# Search over biaxial strain in the (0001) plane for a wanted volume per atom of Ge7Sn (P3m1)

The question addressed is which biaxial strain in the (0001) plane gives Ge7Sn (P3m1) a volume per atom of 25.0 Å³ to within 0.1 Å³. The answer comes from a series of PBE calculations in GPAW 26.7.0. Calculations are limited to a fixed set of settings, namely -3, -1.5, 0, +1.5 and +3 %.

At 0 %, the starting point, the result is 25.4 Å³.

The latest result is too high. The next setting is taken from the side indicated by the fact that stretching a crystal usually gives it more volume, so the search proceeds to −1.5 %, where the value is 24.8 Å³. Between −1.5 % and 0 %, two neighbouring settings, the result crosses the target of 25.0 Å³, although neither run lands within the tolerance. The workflow reports −1.5 % as the closest, with 24.8 Å³, and notes that interpolating linearly between the two results gives about −1.0 %.